For SrF2 (fluorite), the biaxial strain in the (001) plane is varied until the maximum zone-centre phonon frequency without LO shift is within 2.00 cm⁻¹ of 295.85 cm⁻¹. The runs use PBEsol in VASP. No runs can be made at settings other than -3.6, -2.4, -1.2 and 0 %.

A first run at 0 % yields 284.17 cm⁻¹. Starting from an extreme setting gave a value that is too low. That leaves settings on one side only, and the next run, with -2.4 %, gives 307.94 cm⁻¹. Fitting a straight line to the last two results puts the target near -1.2 %. The run is made at -1.2 %, the nearest available setting, giving 296.33 cm⁻¹. This meets the target within the tolerance. The search ends after three runs.